### Matching a required ionisation energy among films with (11-20) faces that contain tellurium

Which of 9 films with (11-20) faces that contain tellurium reaches an ionisation energy of 5.414 eV, within 0.040 eV? Candidates are calculated one after another with PBE in VASP. The table lists the band gap of every candidate, taken from earlier calculations.

| candidate | crystal structure | film | band gap (eV) |
|---|---|---|---|
| InCuTe2(11-20) | P3m1 | 8.8 Å | 0.3 |
| HgZnTe2(11-20) | R3m | 4.5 Å | 1.6 |
| PtTeS(11-20) | P3m1 | 3.8 Å | 0.6 |
| Zn3Cd2Te2S3(11-20) | R3m | 4.2 Å | 2.3 |
| Mg2ZnHgTe4(11-20) | R3m | 11.4 Å | 1.4 |
| Hg3TeSeS(11-20) | P3m1 | 6.7 Å | 0.7 |
| Li2Ga2TeSe3(11-20) | – | 8 Å, Te at the surface | 1.2 |
| Zn3TeSeS(11-20) | P3m1 | 4.1 Å | 2.5 |
| Zn2TeS(11-20) | R3m | 8.2 Å | 1.8 |

Among films with (11-20) faces that contain tellurium, a larger band gap has mostly gone with a higher ionisation energy in earlier results. The search uses this to choose candidates. The search starts with PtTeS(11-20): ionisation energy is 4.708 eV. The result is below target. Next is Zn2TeS(11-20), with a larger band gap of 1.8 eV, giving 5.502 eV. A straight-line estimate gives a band gap of about 1.7 eV. Of the remaining candidates, HgZnTe2(11-20) at 1.6 eV is nearest. Result: 5.273 eV. The results and the guiding rule place the required band gap between 1.6 eV and 1.8 eV, for a target of 5.414 eV. No remaining candidate has a band gap in that range, so the search ends here. The nearest value obtained was 5.502 eV, for Zn2TeS(11-20).